Among 8 crystals that contain phosphorus, one with a Young's modulus of 238.86 GPa (tolerance 7.00 GPa) is sought. Each candidate is calculated in turn with PET-OMat-S in UPET 0.3.1. Earlier calculations give the formation energy of each candidate:

| candidate | structure | formation energy (eV/atom) |
|---|---|---|
| Al4GaAsP4 | Cm | -0.5569 |
| Al5InAs4P2 | Pmm2 | -0.4636 |
| In2B2AsP3 | Pm | 0.2153 |
| In5As3P2 | Imm2 | -0.2287 |
| Si3P4 | P6_3/m | 0.0666 |
| CoReP | Pnma | -0.3559 |
| Nb2AsP | Imm2 | -0.8183 |
| In3AsP2 | P4mm | -0.0221 |

Earlier results for crystals that contain phosphorus show that those with a higher formation energy mostly have a lower Young's modulus. This guides the choice.

Al4GaAsP4 comes first and yields 114.27 GPa. Below the target, so a lower formation energy is needed: Nb2AsP, at -0.8183 eV/atom, gives 241.24 GPa. This crystal is therefore the answer, found after two runs.